I am looking for a crystal among 11 crystals of space group Fm-3m whose band gap is 3.462 eV, within 0.070 eV. Each candidate is calculated in turn with HSE06 in Quantum ESPRESSO. All structures had first been relaxed using PBEsol.

Each candidate's mean atomic mass is already available and appears in the table below.

| candidate | mean atomic mass (u) |
|---|---|
| Rb2TiCl6 | 47.9 |
| Ba2ScNbO6 | 50.9 |
| Cs2PdF6 | 54.0 |
| Ba2RuH6 | 42.4 |
| Ba2ZrHfO6 | 64.0 |
| K2TaNbO6 | 44.8 |
| Cs2LiLaCl6 | 62.4 |
| Ca2RuH6 | 20.8 |
| Cs2ScAgCl6 | 63.1 |
| Sr2ZrTiO6 | 41.0 |
| Ba2CaWO6 | 59.5 |

The choice is guided by earlier results for crystals of space group Fm-3m. In these, crystals with a higher mean atomic mass mostly also have a larger band gap. Ba2ZrHfO6 is calculated first and gives 4.757 eV. Too high, so I pick K2TaNbO6, whose mean atomic mass is lower at 44.8 u. Its result is 3.172 eV. A straight line through the last two results puts the target at a mean atomic mass of about 48.3 u. Of those left, Rb2TiCl6 comes nearest (47.9 u). It gives 3.482 eV. This is the crystal that was looked for, so the search ends here.